## Target formation energy within a set of crystals of four elements

Goal: find which of 15 crystals of four elements has a formation energy of -1.9635 eV/atom, within 0.1000 eV/atom. Candidates are calculated one at a time with LDA in Quantum ESPRESSO 7.5.

Each candidate's mean atomic mass is known beforehand:

| candidate | structure | mean atomic mass (u) |
|---|---|---|
| Al2InAsP4 | P3m1 | 46.0 |
| Hf3Ti2MoN6 | P-62m | 67.6 |
| Na4SiGeO6 | Cm | 24.1 |
| Y6AlGaC2 | Fm-3m | 65.4 |
| CoNi4PdPt2 | Pmmm | 98.8 |
| Cu2HgSiSe4 | I-42m | 84.0 |
| Sr2ZrTiO6 | P4/mmm | 41.0 |
| KGaCuAs2 | P-4m2 | 64.4 |
| CsKWF6 | F-43m | 52.2 |
| TiNb2SiC4 | P3m1 | 38.7 |
| MnCdTeSe | R-3m | 93.5 |
| La2ScTiO6 | P4/mmm | 46.7 |
| Na4TaNb3O12 | Im-3m | 37.2 |
| Li2TaNbO6 | C2/m | 38.4 |
| Sc2TiSiO7 | Cm | 25.3 |

Earlier results for crystals of four elements show that those with a higher mean atomic mass mostly have a higher formation energy. This guides the choice. The first calculation, for Sc2TiSiO7, gives -3.5957 eV/atom. The result is below the target, so the next candidate has a higher mean atomic mass. CsKWF6, at 52.2 u, gives -2.7031 eV/atom. The last two results, joined by a straight line, point to a mean atomic mass near 74.5 u. Among those left, Hf3Ti2MoN6 at 67.6 u is closest, and it gives -1.9149 eV/atom. That matches the target of -1.9635 eV/atom, so this crystal is the one sought. The search ends after three runs.